Finding the biaxial strain in the (001) plane that gives Fe2As (P4/nmm) a desired density of states near the Fermi level

We ask at which biaxial strain in the (001) plane the density of states near the Fermi level of Fe2As (P4/nmm) reaches 0.856 states/eV per atom, within 0.004 states/eV per atom, and answer this with PBE calculations in GPAW 26.7.0. Runs are available at -0.75, 0, +0.75 and +1.5 % and at no other settings.

Beginning at 0 %, we find 0.899 states/eV per atom. This is too high, and a single run does not tell us which way to go, so we made a second run at +1.5 %. It gives 0.853 states/eV per atom. This is close enough to 0.856 states/eV per atom to satisfy the tolerance, and the search stops at this point.